Finding the biaxial strain in the (0001) plane at which NbMoTeSe3 (P3m1) reaches a target density of states near the Fermi level

For NbMoTeSe3 (P3m1), we look for the biaxial strain in the (0001) plane that gives a density of states near the Fermi level of 0.745 states/eV per atom within 0.010 states/eV per atom. Each run is a calculation with r2SCAN in VASP. The geometries entering these calculations come from an earlier relaxation with PBE+D3(BJ). The setup permits calculations at -1.6, -0.8, 0, +0.8 and +1.6 %, and no other values can be chosen.

The first run, at 0 %, gives 0.600 states/eV per atom. This is too low. Since a single run does not show in which direction to proceed, a second run is made at +1.6 %. It gives 0.535 states/eV per atom. The last step went in the wrong direction, so the next run is made on the other side, at -0.8 %. It gives 0.664 states/eV per atom. A straight line through the last two runs reaches the target at about -2.31 %. The nearest available setting is -1.6 %, which gives 0.748 states/eV per atom. This result lies within the tolerance of the target, and the search ends here.